### The share of Pt replaced by Ni that gives Pt2Si (P-62m) a chosen lattice parameter c

The lattice parameter c of Pt2Si (P-62m) should come to 3.519 Å, within 0.008 Å. The share of Pt replaced by Ni that achieves this is sought with PBEsol in the unnamed plane-wave code. The available settings are 0, 5.56, 8.33 and 16.67 %, and nothing in between can be run.

The first run, at 8.33 %, gives 3.495 Å. Too low so far. With a single point the direction is unknown, so 16.67 % is tried next, giving 3.484 Å. The step made things worse. So the next run goes the opposite way, to 0 %, and returns 3.547 Å. With the target bracketed by 0 % and 8.33 %, 5.56 % is tried next. Result: 3.534 Å. No setting hits the target. 5.56 % and 8.33 % are neighbours, and 3.519 Å lies between their results, but neither result is within the tolerance. Closest is 5.56 %, with 3.534 Å. A straight line between the two reaches 3.519 Å at about 6.6 %.

Below, each run from the text above appears in sequence.

| share replaced (%) | c (Å) |
|---|---|
| 8.33 | 3.495 |
| 16.67 | 3.484 |
| 0 | 3.547 |
| 5.56 | 3.534 |